The aim was to find the strain along [0001] under uniaxial stress at which the volume per atom of ZnCdO2 (P3m1) reached 13.966 Å³, within 0.005 Å³. Calculations with PBEsol in VASP were used. Runs were possible only at -2, -1, 0, +1 and +2 %.

A first calculation at 0 % returned 13.938 Å³. The value so far was too low. Since stretching a crystal usually gives it more volume, the next run used +1 %, which gave 13.963 Å³. That met the target of 13.966 Å³ within the tolerance, which closed the search.